Ga2Au (antifluorite): finding the pressure that gives a target Fermi velocity

At which pressure does the Fermi velocity of Ga2Au (antifluorite) come to 11.523 ×10⁵ m/s, within 0.030 ×10⁵ m/s? We answered this with PBEsol calculations in the unnamed plane-wave code. Only 0, 2.5, 5 and 10 GPa are available as settings for the runs.

Starting at 10 GPa, we obtain 11.683 ×10⁵ m/s.

The result of the first run was too high. That run used a setting at the end of the range, so only one side was left to search. With 5 GPa, the value was 11.536 ×10⁵ m/s.

The result is close enough to 11.523 ×10⁵ m/s, so no further runs were needed.